**Setting the volume per atom of ZnNiCu2 (P4/mmm) through the strain along [001] under uniaxial stress**

At which strain along [001] under uniaxial stress does the volume per atom of ZnNiCu2 (P4/mmm) come to 12.06 Å³, within 0.01 Å³? I answered this with calculations using PBE in the unnamed code. Only -3, -1.5, 0, +1.5 and +3 % can be used as settings.

A first run at −3 % results in 11.94 Å³. At this point the result was too low. It is known that stretching a crystal usually gives it more volume, so the next run used 0 % and gave 12.02 Å³. Drawing a straight line through the two most recent results puts the target at roughly +1.5 %. The nearest setting I can use is +1.5 %. It gives 12.07 Å³. This falls within the tolerance, which ends the search after three runs.

I summarize every run from this section in the following table, in the order in which it was made.

| strain (%) | volume per atom (Å³) |
|---|---|
| −3 | 11.94 |
| 0 | 12.02 |
| 1.5 | 12.07 |